This section searches 12 crystals of space group I-4m2 that contain carbon for a bulk modulus of 178.7 GPa, within 6.0 GPa. Calculations are done individually with UPET, using PET-OMat-S. Values of formation energy for each candidate, from earlier calculations, are listed below.

| candidate | formation energy (eV/atom) |
|---|---|
| NbMnC | -0.08 |
| Ge2Pb3C | 0.75 |
| Si4PbC5 | 0.19 |
| ZrMnC | -0.15 |
| Hf4CN2 | -1.37 |
| Si6GeC7 | -0.17 |
| Ti2Mo2CN | -0.62 |
| Si6PbC7 | 0.07 |
| Si4SnC5 | 0.01 |
| GeSn3C2 | 0.69 |
| TiNbCN | -1.06 |
| Si4GeC5 | -0.13 |

In earlier results for crystals of space group I-4m2 that contain carbon, formation energy and bulk modulus mostly change in opposite directions. Candidates are chosen accordingly.

Ti2Mo2CN is calculated first and gives 192.2 GPa. Since the value is above the target, Si6GeC7 is chosen next for its higher formation energy of -0.17 eV/atom. It yields 201.6 GPa. Contrary to expectation, Si6GeC7 lies further from the target. Factors other than the formation energy evidently matter, and the search goes on. Since the value is above the target, Si6PbC7 is chosen next for its higher formation energy of 0.07 eV/atom. It yields 185.2 GPa. From a straight line through the two most recent results, the target lies at a formation energy of about 0.17 eV/atom. The next run is therefore Si4PbC5 (formation energy 0.19 eV/atom), giving 176.7 GPa. This meets the target of 178.7 GPa, so the search ends with this crystal after four runs.